Which pressure gives AlCr2C (P6_3/mmc) a volume per atom of 10.32 Å³, to within 0.03 Å³? We find out by calculating with PBEsol in the unnamed plane-wave code. The settings we can actually compute are -2, -1, 0, 0.3, 0.7, 1.5, 3, 5 and 10 GPa, and that is the full list.

The first run, at 0 GPa, gives 10.78 Å³. Right now we are too high. Here the physics helps: pressure lowers the volume per atom. That points us to 1.5 GPa, which gives 10.71 Å³. Fitting a straight line to the last two results, we land at roughly 9.86 GPa. The closest setting is 10 GPa, and there we get 10.31 Å³. This one lands close enough to 10.32 Å³, inside the tolerance, and the search ends.